Among 13 crystals of space group P-4m2, one with a lattice parameter a of 3.73 Å, within 0.02 Å, is wanted. The calculations are done with SG4 in VASP, candidate by candidate. Here are the candidates with their mean atomic mass, which is known in advance.

```
candidate      mean atomic mass (u)
Hg2SeS                          128
Ga3CuP2S2                        50
AlAgS2                           50
In3CuSb2S2                       89
Ga3CuP2Te2                       74
AlAgSe2                          73
AlAgTe2                          98
Ti2Al2NiCu2Pt                    66
In3AgP2Se2                       84
Ga3CuP2Se2                       62
In3AgSe2N2                       80
Ti2Al2Cu2PtRh                    72
In3CuSb2Se2                     101
```

The choice of candidate is guided by earlier results for crystals of space group P-4m2, in which a higher mean atomic mass mostly came with a larger lattice parameter a.

The search starts with In3AgSe2N2, which gives 3.79 Å. That is too high. Moving to a lower mean atomic mass, we take Ga3CuP2Te2, whose mean atomic mass is 74 u. Its result is 4.01 Å. The result for Ga3CuP2Te2 moved away from the target, against the rule of thumb. So the mean atomic mass is not all that counts. The search goes on. Since the result is above the target, we look for a lower mean atomic mass. AlAgS2, at 50 u, gives 3.72 Å. With a result this close to 3.73 Å, this crystal is the answer, found after three runs.